Goal: a minimum direct gap of 1.619 eV ± 0.010 eV for TaSbO5 (I4mm), by varying the pressure. Calculations: PBE, CP2K 2026.2. Runs can be made at 0, 2.5, 5 and 7.5 GPa only.

First, at 0 GPa, the result is 1.461 eV. With the extreme setting the value is too low, which leaves settings on one side only. 2.5 GPa comes next and gives 1.578 eV. Still short of the target, so the next run goes further, to 5 GPa, and gives 1.647 eV. Neither 2.5 GPa nor 5 GPa, adjacent settings whose results straddle 1.619 eV, is within the tolerance. The nearer result is that of 5 GPa, 1.647 eV, and interpolating between the two gives roughly 4.0 GPa.